Which of 14 crystals of space group Cc has a density of 4.724 g/cm³, within 0.090 g/cm³, is examined here with r2SCAN in the unnamed code, the density being calculated for one candidate at a time.

Each candidate's mean atomic mass, already known, is given in the table below.

| candidate | mean atomic mass (u) |
|---|---|
| ZrSiN2O | 32.7 |
| Ga2InAsP2 | 65.2 |
| In2S3 | 65.2 |
| AgHgAsTe3 | 127.7 |
| ScAlInN3 | 38.1 |
| Si3Ge3N8 | 29.6 |
| HfSiN2O | 50.1 |
| YScAlN3 | 33.8 |
| AgHgAsS3 | 79.9 |
| Cs3La3Si2Br4 | 99.3 |
| In2SeS2 | 74.5 |
| TiSiN2O | 24.0 |
| GaCuTeS | 73.2 |
| Ga2S3 | 47.1 |

For crystals of space group Cc, it is known from earlier results that the density is mostly higher where the mean atomic mass is higher. This relation served as a guide in the search.

For Si3Ge3N8, the first crystal calculated, the density comes out as 4.309 g/cm³. The result lies below the target. Accordingly, ScAlInN3, whose mean atomic mass of 38.1 u is higher, is calculated next and gives 4.793 g/cm³. This crystal meets the target within the tolerance and is thus the one being looked for.